For MgSe (rock salt), the strain along [001] under uniaxial stress is sought that gives a band gap of 4.052 eV, with a tolerance of 0.009 eV. All runs use TASK in GPAW. The crystal structures had been relaxed beforehand with r2SCAN. The available settings are limited to 0, +1.2, +2.4 and +3.6 %, and each run uses one of these.

The first run is made at 0 % and gives 4.121 eV. The first run used an end setting of the range and its result was too high, so only settings on one side remain. The next is +2.4 %, which gives 3.988 eV.

A straight line through the last two runs reaches the target at about +1.2 %. The nearest available setting is +1.2 %, which gives 4.050 eV. With this result inside the tolerance, the search is concluded.